For HfTi3Si2Ge2 (Pm), the task is to find the strain along [100] under uniaxial stress at which the uniaxial stress equals −5.061 GPa to within 0.500 GPa. The runs below are PBEsol calculations done in VASP. Calculations are available at -2, -1, +1 and +2 % and at no other settings.

A first calculation at +2 % yields 4.813 GPa. At this point the value is too high. It is known that more stretching needs more tensile stress, so the search moves to +1 %. The result there is 2.461 GPa. From the last two runs, a linear estimate gives about −2.2 %. The run at −2 %, the nearest setting available, yields −5.188 GPa. This meets the tolerance, and the search finishes.